This search covers 9 crystals that contain potassium. The goal is a maximum zone-centre phonon frequency without LO shift of 215.84 cm⁻¹ within 20.00 cm⁻¹, and candidates are calculated one after another using PBE in VASP.

Previous calculations provide the volume per atom for every candidate:

\begin{tabular}{lr}
\hline
candidate & volume per atom (Å³) \\
\hline
KYO2 (R-3m) & 16.398 \\
KAu3O2 (P-3m1) & 25.256 \\
K3Mo2Cl9 (P6\_3/mmc) & 28.056 \\
K5NaS3 (P-62m) & 33.751 \\
KNbAg2S4 (I-42m) & 25.990 \\
K2O (antifluorite) & 22.735 \\
KAuSeO6 (P312) & 15.396 \\
K2NbBiO6 (Fm-3m) & 14.031 \\
K3Au3Sb2 (R-3m) & 31.927 \\
\hline
\end{tabular}

We rely on a trend seen earlier for crystals that contain potassium: where the volume per atom is larger, the maximum zone-centre phonon frequency without LO shift is mostly lower. This helps decide which candidate comes next. Starting with KAuSeO6, we obtain 636.47 cm⁻¹. Since the value is too high, the next choice is K3Au3Sb2, whose volume per atom of 31.927 Å³ is larger. It yields 179.71 cm⁻¹. A straight line through the last two results suggests a volume per atom near 30.619 Å³. K3Mo2Cl9, at 28.056 Å³, is the nearest remaining candidate and yields 340.49 cm⁻¹. Based on the results so far and the rule used to guide the search, the crystal we want should have a volume per atom between 28.056 Å³ and 31.927 Å³. None of the remaining untried candidates falls in that range. The closest result was that of K3Au3Sb2, at 179.71 cm⁻¹.